At which strain along [110] under uniaxial stress does the volume per atom of SiO2 (rutile) reach 7.72 Å³, within 0.01 Å³? We answer this with PET-MAD-S 1.6 calculations in UPET 0.3.1. Runs are possible only at -1.2, 0, +1.2 and +2.4 %, so the answer is limited to these settings.

We start at 0 % and obtain 7.79 Å³. The current result is too high, and stretching a crystal usually gives it more volume. The search accordingly continues with -1.2 % and obtains 7.72 Å³. This is within the tolerance, so the search stops here.